### Screening crystals that contain nitrogen by Young's modulus

The goal is a crystal with a Young's modulus of 254 GPa, within 10 GPa. The candidates are 10 crystals that contain nitrogen. We compute them one after another with PBE+D3 in CP2K.

The following table lists the formation energy of every candidate from earlier calculations.

```
candidate           formation energy (eV/atom)
GaN (zinc blende)                      −0.5675
GaInAsN (P3m1)                         −0.1177
GaN (rock salt)                        −0.1221
Al2Ga3Sb3N2 (Imm2)                     −0.1268
AlBSbN (P-6m2)                          0.3457
Al2PN (R3m)                            −0.7550
ZnSnN2 (P-4m2)                          0.0070
AlBAsN (P-6m2)                         −0.1994
Al5GaAsPN4 (P3)                        −0.7973
GaAlN2 (P4/mmm)                        −0.7147
```

Previous results on crystals that contain nitrogen indicate that the Young's modulus is mostly lower where the formation energy is higher. The search relies on this trend.

1. We start with GaInAsN, which gives 83 GPa.
2. This falls short of the target. The next candidate has a lower formation energy. We choose GaAlN2, with −0.7147 eV/atom, which yields 440 GPa.
3. The result is too high. We therefore pick a crystal with a higher formation energy: Al2Ga3Sb3N2, at −0.1268 eV/atom. It gives 96 GPa.
4. The result is too low. We therefore pick a crystal with a lower formation energy: GaN (zinc blende), at −0.5675 eV/atom. It gives 257 GPa.

With this result inside the tolerance, the search identifies this crystal and stops.